### Which of the films that contain tin reaches a target ionisation energy

Among 10 films that contain tin, we look for a crystal whose ionisation energy equals 5.361 eV within 0.100 eV. Each candidate is calculated in turn with PBE in Quantum ESPRESSO. We collect the mean nearest-neighbour distance of the candidates, taken from earlier calculations, in the following table.

```
candidate,crystal structure,film,mean nearest-neighbour distance (Å)
SnSiO4(100),Pmn2_1,7.5 Å,1.84
BaAg2SnS4(001),I222,8.3 Å,2.54
SnPb2S3(010),P2_1/m,4.2 Å,2.68
Zr2NiPtSn2(11-20),R3m,4.4 Å,2.55
Zr2SnO6(010),–,"8 Å, Sn at the surface",2.03
SnTe(001),rock salt,9.6 Å,3.10
ZnSnO3(0001),R-3,14.3 Å,2.02
GeSn4Te4Se(11-20),R3m,4.4 Å,2.87
ZnSnN2(11-20),R3m,3.4 Å,1.94
GeSnO4(010),P2_1/c,9.4 Å,1.91
```

For films that contain tin, earlier results link a larger mean nearest-neighbour distance to a lower ionisation energy in most cases, which directs the search. The search begins with ZnSnO3(0001), which yields 6.869 eV. This is too high, so we turn to a crystal with a larger mean nearest-neighbour distance: BaAg2SnS4(001), with 2.54 Å, gives 5.299 eV. This crystal therefore matches the target of 5.361 eV, and the search stops after two runs.